**Locating a chosen shear modulus among crystals that contain cadmium**

The search concerns 14 crystals that contain cadmium, and the goal is a shear modulus of 37.8 GPa, within 0.7 GPa. With Stillinger-Weber in LAMMPS 22 Jul 2025, the candidates are calculated one at a time.

The table that follows lists the volume per atom of each candidate, taken from earlier calculations.

```
candidate,structure,volume per atom (Å³)
Cd2Hg3Te4Se,Imm2,32.631
Cd4Hg2Te3Se3,P3m1,30.727
Zn2Cd3Se3S2,Cm,24.480
Cd4HgS5,P3m1,24.895
Cd3TeSeS,Cm,28.607
Cd8TeSe4S3,R3m,27.317
Cd4TeSeS2,Pmm2,27.647
ZnCd3SeS3,Ima2,24.254
Cd3Hg5S8,P3m1,25.022
Cd8Te6SeS,Cm,31.906
Zn2Cd2Hg2Se3S3,Pm,24.608
CdHgS2,P6_3mc,24.984
Cd4Hg2TeSe5,P3m1,28.712
Zn4CdSe4S,R3m,23.119
```

Earlier results for crystals that contain cadmium show that those with a larger volume per atom mostly have a lower shear modulus. This trend guides the choice of candidates.

The first candidate is Cd8TeSe4S3, whose shear modulus comes out at 32.4 GPa.

The result lies below the target. The next candidate therefore has a smaller volume per atom, namely Zn2Cd2Hg2Se3S3 at 24.608 Å³, and gives 30.0 GPa.

With Zn2Cd2Hg2Se3S3, the result departs from the target rather than approaching it. This shows that the volume per atom is not all that matters, and the search continues. Since the value falls short of the target, the search moves to ZnCd3SeS3, whose volume per atom of 24.254 Å³ is smaller. Its result is 38.4 GPa.

The crystal sought is therefore this one, found within the tolerance of the target after three runs.